To find the biaxial strain in the (0001) plane for which the mean nearest-neighbour distance of Hg2SeS (P3m1) is 2.577 Å (within 0.001 Å), I ran a series of WC calculations in SIESTA 5.4.2. Only -3, -2, -1 and 0 % can be used as settings.

A first run at −1 % results in 2.586 Å. I found the value to be too high. As stretching a crystal usually moves its atoms apart, the next setting to try was −3 %, and it gave 2.569 Å. A straight line through the last two runs reaches the target at about −2.1 %. The nearest available setting is −2 %, which gives 2.578 Å. This falls within the tolerance, which ends the search after three runs.

The table below lists all runs described above, in the order in which I carried them out.

```
strain (%)  mean nearest-neighbour distance (Å)
−1                                        2.586
−3                                        2.569
−2                                        2.578
```